We're searching for the biaxial strain in the (0001) plane that gives SiO2 (P3_221) an in-plane stress of -1.047 GPa, plus or minus 0.200 GPa, by running Vashishta in LAMMPS 22 Jul 2025 at several settings. Runs exist for -2.4, -1.2, +1.2 and +2.4 %. Those are the only settings we can pick from.

The first run, at -2.4 %, gives -1.924 GPa. The value so far is too low. We know that more stretching needs more tensile stress, so the next setting should lie on the side that corrects this. That points to -1.2 %, which gives -0.926 GPa. That is within the tolerance, so the search ends here, after two runs.